### Finding the biaxial strain in the (0001) plane at which Li2BiSbO6 (R3) reaches the wanted volume per atom

Using PBEsol in VASP 6.6.1, I looked for the biaxial strain in the (0001) plane that brings the volume per atom of Li2BiSbO6 (R3) to 11.75 Å³, to within 0.03 Å³. I should say that runs are possible at -1.6, -0.8, 0, +0.8 and +1.6 % and at nothing in between.

I started at 0 %, which gave 11.91 Å³. Up to now the value is too high. It is known that stretching a crystal usually gives it more volume. Following that, the search moves on to -1.6 %, where the result is 11.60 Å³. A linear estimate from the last two runs gives about -0.83 %. The next run was therefore at -0.8 %, the nearest available setting, with a result of 11.76 Å³. That meets the target within the tolerance, so there was no need to go further. In all, the search used three runs.

Here are all the runs described above, in the order I made them.

| strain (%) | volume per atom (Å³) |
|---|---|
| 0 | 11.91 |
| -1.6 | 11.60 |
| -0.8 | 11.76 |